The question is which of 10 crystals that contain silicon has a formation energy of -0.55 eV/atom, within 0.08 eV/atom. I calculated the formation energy one candidate at a time with SevenNet-0 in SevenNet. From earlier calculations I already had the mean nearest-neighbour distance of each candidate:

| candidate | structure | mean nearest-neighbour distance (Å) |
|---|---|---|
| Si5Ge | P3m1 | 2.3714 |
| NiPt5Si5Ge | Pm | 2.4290 |
| SiO2 | P3_121 | 1.6256 |
| Ag2SiF6 | Fm-3m | 1.9601 |
| Hf2Si | I4/mcm | 2.7336 |
| CuAgSi4As6 | Cm | 2.4144 |
| Co3Ni4PtSi4 | Pm | 2.3239 |
| CoNiW8Si2 | P422 | 2.5248 |
| RhSi | Pnma | 2.4420 |
| SiSn3O8 | Pmmm | 1.9671 |

In earlier results for crystals that contain silicon, the ones with a larger mean nearest-neighbour distance mostly had a higher formation energy, which is what I used here.

For CuAgSi4As6, my first candidate, the formation energy is -0.04 eV/atom. Since the value is too high, the next choice is Co3Ni4PtSi4, whose mean nearest-neighbour distance is smaller at 2.3239 Å. The result is -0.54 eV/atom. So this crystal is the answer, after two runs.